# Reaching a set band gap in AgF (CsCl type) by varying the share of Ag replaced by Li

I looked for the share of Ag replaced by Li at which the band gap of AgF (CsCl type) hits 8.21 eV (tolerance 0.40 eV), using revPBE+D3(BJ) in CP2K 2026.2. The structures were relaxed with PBEsol beforehand. Runs are only available at 0, 50, 75 and 100 %.

A first run at 0 % gives 0.00 eV.

The value from the first run, at the edge of the available settings, is too low. That leaves one direction only, and 75 % gives 1.89 eV.

That moved the right way but too little. At 100 % I get 8.11 eV.

That is within the tolerance, so the search stops here.

Every run above is in the table below, in the order it was made.

| share replaced (%) | band gap (eV) |
|---|---|
| 0 | 0.00 |
| 75 | 1.89 |
| 100 | 8.11 |